The question here is at which biaxial strain in the (010) plane the minimum direct gap of YTlSeO (Pmm2) reaches 1.40 eV, within 0.01 eV. We answer it with PBE calculations in GPAW. Keep in mind that runs are possible only at -0.8, 0, +0.8 and +1.6 %, and at no other setting.

Starting at 0 %, we get 1.38 eV.

That falls short of the target. Since one run can't show the direction, we also try -0.8 %, which gives 1.41 eV.

This one is on target: -0.8 % gives 1.41 eV. In all, we needed two runs.